The aim is to find the strain along [110] under uniaxial stress at which the uniaxial stress of CsKTeCl6 (F-43m) reaches -0.337 GPa, within 0.030 GPa. This is determined by calculations with PBE in SIESTA. Runs can be carried out at -2, -1, +1 and +2 % only.

An initial calculation at +1 % yields 0.128 GPa. With the value too high, the relation that more stretching needs more tensile stress determines the side on which to continue. The run at -1 % returns -0.157 GPa. On a linear estimate from the last two runs, the target lies near -2.3 %. The closest setting available is -2 %, and the result there is -0.338 GPa. As this lies within the tolerance, the search terminates here.

The table below lists each of the runs described above in the sequence in which they were carried out.

```
strain (%)	uniaxial stress (GPa)
1	0.128
-1	-0.157
-2	-0.338
```